Candidates with a given band gap from crystals that contain aluminium

Among 10 crystals that contain aluminium, one with a band gap within 0.1 eV of 0.7 eV is sought. Calculations with PBE+D3(BJ) in VASP are run for one candidate at a time. Listed below is the formation energy of the candidates, as found in earlier calculations.

\begin{tabular}{lrr}
\hline
candidate & structure & formation energy (eV/atom) \\
\hline
AlAuCl4 & C2/m & -0.98 \\
Al8Te3Se3S2 & P3m1 & -0.53 \\
AlGaTl2Te2Se2 & R3m & -0.21 \\
AlBiO3 & P4mm & -2.18 \\
LaAlTe3 & P3m1 & -0.83 \\
AlGa3Te2Se2 & Cm & -0.42 \\
AlB7N8 & Amm2 & -1.11 \\
Al3GaB4As4N4 & P-6m2 & -0.09 \\
AlBiO3 & P3m1 & -1.78 \\
Al2B4P3N3 & Amm2 & -0.27 \\
\hline
\end{tabular}

The choice of candidates follows a pattern seen in earlier results for crystals that contain aluminium: a higher formation energy mostly comes with a smaller band gap. The first candidate is AlGa3Te2Se2, and its band gap comes out as 0.5 eV. Too low. The search turns to Al8Te3Se3S2, whose formation energy of -0.53 eV/atom is lower, and finds 0.7 eV. This is the crystal that was looked for, so the search ends here.